Which share of Zn replaced by Cd gives MgZn2TeSe2 (Cmc2_1) a volume per atom of 28.317 Å³, to within 0.200 Å³? This is determined by calculations with PBEsol in VASP. The available settings are 0, 25, 50, 75 and 100 %, and runs at any other setting are not possible.

The first run, at 25 %, gives 26.409 Å³. This is under the target. A second point is needed to see which way to move, so the next run is at 50 %: 27.402 Å³. From the last two runs, a linear estimate gives roughly 73 %. The closest setting that can be used is 75 %. It yields 28.392 Å³. This is within the tolerance, and the search ends after three runs.

The table lists every run above in the order of execution.

| share replaced (%) | volume per atom (Å³) |
|---|---|
| 25 | 26.409 |
| 50 | 27.402 |
| 75 | 28.392 |